Here are 12 crystals that contain nitrogen. We want one whose density comes to 5.7 g/cm³, within 0.3 g/cm³. Candidates are calculated one after another with PBEsol in GPAW. For every candidate, the mean atomic mass is already known:

| candidate | structure | mean atomic mass (u) |
|---|---|---|
| Zr2SN2 | P-3m1 | 49 |
| TiSiN2O | Cm | 24 |
| AlIn2PN2 | Cm | 53 |
| Sn2NCl | P-4m2 | 72 |
| Ta5MoN6 | Pmm2 | 90 |
| KNa2N9 | C2/m | 18 |
| Ti2TaN3 | R32 | 53 |
| AlBAsN | P3m1 | 32 |
| ScHf3N4 | Pm-3m | 80 |
| LaAgNCl | R3m | 74 |
| Zr3HfN4 | P-3m1 | 64 |
| Ta2Nb3C2N3 | Amm2 | 71 |

For crystals that contain nitrogen, the mean atomic mass and the density tend to rise together. Earlier results show that a higher mean atomic mass mostly means a higher density. The search follows that hint.

The first calculation is for LaAgNCl. It yields 6.2 g/cm³. That is too high, so the next candidate should have a lower mean atomic mass. The choice is Ta2Nb3C2N3, whose mean atomic mass is 71 u. It gives 10.8 g/cm³. The guide misleads here. The result for Ta2Nb3C2N3 moved away from the target, showing that the mean atomic mass is not everything. We keep going. To bring the result down, a candidate with a lower mean atomic mass is needed. The next calculation is for Zr2SN2, with a mean atomic mass of 49 u, and gives 5.7 g/cm³. This crystal is the one the search was looking for.